**Which biaxial strain in the (001) plane gives Zr3GeO8 (I-42m) the wanted strain normal to the plane**

At which biaxial strain in the (001) plane does the strain normal to the plane of Zr3GeO8 (I-42m) reach -1.072 %, within 0.100 %? We answer this with PET-OMat-S calculations in UPET. The calculations can be set up for the following settings and no others: -1.6, -0.8, +0.8 and +1.6 %.

We start at -1.6 % and obtain 1.198 %. The value so far is too high. Since a crystal that is stretched in a plane usually gets thinner across it, the next run uses +0.8 %. It gives -0.549 %. The linear estimate from the last two runs is about +1.52 %. We use the closest setting, +1.6 %, and get -1.078 %. This meets the target of -1.072 % within the tolerance, and the search stops.